The question was at which strain along [11-20] under uniaxial stress the density of CoAg (WC type) reached 9.59 g/cm³, within 0.01 g/cm³. I answered it with calculations using PBE in VASP 6.6.1. The calculations could only be run at -3, -2, -1 and 0 %.

Starting at 0 %, I got 9.48 g/cm³. Since stretching a crystal usually lowers its density and the current value was too low, the next run went to -1 %. That run gave 9.51 g/cm³. From a linear estimate based on the last two runs, the target lay at about -3.7 %. I used -3 %, the nearest setting available, and got 9.59 g/cm³. That matched the target of 9.59 g/cm³ within the tolerance, so I stopped.

All runs mentioned so far are collected below in the order they were carried out.

```
strain (%)  density (g/cm³)
0                      9.48
-1                     9.51
-3                     9.59
```